Finding a target density among crystals that contain oxygen

Target density: 1.759 g/cm³, within 0.300 g/cm³. Candidates: 11 crystals that contain oxygen. Calculated one by one, PBEsol, the unnamed code.

Each candidate's mean atomic mass is already available. Here it is.

| candidate | structure | mean atomic mass (u) |
|---|---|---|
| Nb2O5 | C2/m | 37.97 |
| LaCoO3 | R-3c | 49.17 |
| SiO2 | I4/mmm | 20.03 |
| CuO | zinc blende | 39.77 |
| CdH2O2 | P3m1 | 29.28 |
| TaO2 | CdI2 type | 70.98 |
| Li4SO | R-3m | 12.64 |
| LiTaO3 | P4/mbm | 47.18 |
| WO3 | Pbcm | 57.96 |
| NiO | rock salt | 37.35 |
| BiOF | P4/nmm | 81.33 |

Among crystals that contain oxygen, earlier results link a higher mean atomic mass to a higher density in most cases. The choice follows this. Began with Nb2O5, which gives 4.536 g/cm³. Over target, so lower mean atomic mass next. Candidate SiO2, mean atomic mass 20.03 u. Result: 1.889 g/cm³. The crystal we looked for is found. The search ends.